## V2In2S3O3 (C2): finding the biaxial strain in the (001) plane that gives the wanted volume per atom

The question here is which biaxial strain in the (001) plane gives V2In2S3O3 (C2) a volume per atom of 16.881 Å³, within 0.020 Å³. I calculated it with PBE in the unnamed code. The only settings available for runs are -0.8, 0, +0.8 and +1.6 %.

First run: 0 %, result 17.050 Å³. The result so far is too high. Since stretching a crystal usually gives it more volume, I moved to −0.8 %, which gives 16.892 Å³. That is close enough to 16.881 Å³, so I ended the search here.